**Finding the right biaxial strain in the (001) plane for a chosen volume per atom in Ta2CrC3 (Immm)**

At which biaxial strain in the (001) plane does the volume per atom of Ta2CrC3 (Immm) reach 10.081 Å³, within 0.030 Å³? Calculations with PBEsol in VASP can answer this. Runs were possible at a fixed set of settings only. These were -2, -1, 0, +1 and +2 %.

The search begins at +1 %, with a result of 10.463 Å³. The current value is too high. Here the physics helps, since stretching a crystal usually gives it more volume. The next setting is therefore 0 %. It gives 10.331 Å³. Draw a straight line through the last two points. It reaches the target near -1.9 %. At -2 %, the nearest option, the result is 10.066 Å³. That meets the target of 10.081 Å³, so the search is over.

For reference, the table shows each run from the search above, in the order they were made.

```
strain (%),volume per atom (Å³)
1,10.463
0,10.331
-2,10.066
```